Minimum direct gap of Cd8Se7S (Pm) as a function of shear strain between [100] and [001]

Which shear strain between [100] and [001] gives Cd8Se7S (Pm) a minimum direct gap of 1.442 eV, within 0.006 eV? Runs with HSE06@PBE in GPAW 26.7.0 settle it. The structures used here are PBEsol relaxations. The search is limited to 0, +2.25, +4.5 and +6.75 %, as runs at other settings are not possible.

First run: 0 %, result 1.509 eV. Starting at the extreme setting left a value that is too high. Every remaining setting lies on one side. The next run uses +4.5 % and gives 1.446 eV. That result is close enough to 1.442 eV. The search stops after two runs.